For Sr2HfTiO6 (I4/m), the biaxial strain in the (001) plane is sought at which the density comes to 6.21 g/cm³, within 0.03 g/cm³. Each run is a calculation with MACE-MPA-0 in MACE 0.3.16. The set of settings at which calculations were possible is limited to -3, -1.5, 0, +1.5 and +3 %.

Calculated at +3 %, the value is 6.06 g/cm³. The search has so far produced a value that is too low. As stretching a crystal usually lowers its density, the next run is made at +1.5 %, which returns 6.19 g/cm³. With this result inside the tolerance, the search is complete after two runs.